# Biaxial strain in the (001) plane required for a target minimum direct gap in AlIn3As2P2 (Cm)

The biaxial strain in the (001) plane at which AlIn3As2P2 (Cm) has a minimum direct gap of 0.610 eV (tolerance 0.010 eV) is determined from a series of vdW-DF-C09 calculations with SIESTA. All structures had been relaxed with PBEsol before these calculations. Calculations are available only at -2, -1, 0, +1 and +2 %.

The search begins at -1 % with a result of 0.725 eV.

The result lies above the target. To find out which way the value moves, a run at +1 % is made, giving 0.612 eV. This meets the target within the tolerance. No further runs were made.